At which share of N replaced by P does the mean nearest-neighbour distance of BN (zinc blende) come to 1.809 Å, within 0.020 Å? The question is addressed by calculations with GFN1-xTB, carried out in tblite. Runs can be carried out at 0, 25, 50, 75 and 100 %, and at no other settings.

At 25 %, the initial calculation yields 1.667 Å. The value is too low. Since one run alone does not indicate the direction, a second calculation follows at 75 %, yielding 1.801 Å. This lies within the tolerance, and the search ends.